Which of 14 films that contain sulfur has an electron affinity of 4.7 eV, within 0.1 eV? Candidates are calculated one at a time, using PBE+D3(BJ) in CP2K. Before these calculations, each structure was relaxed with PBEsol. The band gap of every candidate is known from earlier calculations. It is listed below.

| candidate | crystal structure | film | band gap (eV) |
|---|---|---|---|
| ZnS(11-20) | wurtzite | 11.3 Å | 2.625 |
| Mg3Se2S(100) | I-4m2 | 8.3 Å | 2.890 |
| LiGaS2(100) | Pna2_1 | 16.4 Å | 2.434 |
| AgBi2S3Br(010) | P2_1/m | 6.0 Å | 0.998 |
| Cd2HgSeS2(11-20) | P3m1 | 8.4 Å | 1.283 |
| Zn3TeSeS(11-20) | P3m1 | 4.0 Å | 2.768 |
| CuSbS2(100) | Pnma | 15.0 Å | 0.236 |
| GaCu2BS4(100) | I-4 | 12.7 Å | 1.194 |
| AlGaS3(010) | Cm | 7.2 Å | 1.390 |
| ZnSiCS(11-20) | R3m | 9.9 Å | 1.026 |
| Zn2SeS(11-20) | R3m | 5.8 Å | 2.196 |
| Zn3HgS4(11-20) | P3m1 | 9.6 Å | 1.721 |
| CdPbS2(10-10) | R-3m | 6.9 Å | 1.195 |
| AgGaS2(110) | I-42d | 4.0 Å | 2.564 |

Earlier results for films that contain sulfur show a trend. Those with a larger band gap mostly have a smaller electron affinity. This guides the choice.

Candidate one is Mg3Se2S(100). Result: 3.4 eV. The result is too low. Next is AgBi2S3Br(010), with a smaller band gap (0.998 eV). It gives 4.7 eV. This is the crystal that was looked for. The search took two runs.